The aim was to find the strain along [001] under uniaxial stress for which SiSe2 (Ibam) has a volume per atom of 26.592 Å³, to a tolerance of 0.040 Å³. Calculations were carried out with PBE+D3(BJ) in GPAW 26.7.0. Runs are available at -3.6, -2.4, -1.2 and 0 % and at no other settings.

We began at 0 %, which yielded 26.833 Å³.

The value obtained so far was too high. Since stretching a crystal usually gives it more volume, the next run used -1.2 %, which gave 26.591 Å³. With this value inside the tolerance, the search was concluded.